The question is at which biaxial strain in the (010) plane the volume per atom of TaNbP2 (Cm) reaches 15.51 Å³, within 0.02 Å³. I answer it with PBEsol calculations in VASP. The protocol allows runs at -0.8, 0, +0.8 and +1.6 % and at no other settings.

At +1.6 %, the first calculation yields 15.79 Å³. The result so far is too high. Since stretching a crystal usually gives it more volume, I move to 0 %, which gives 15.50 Å³. The result lies within the tolerance. I end the search after two runs.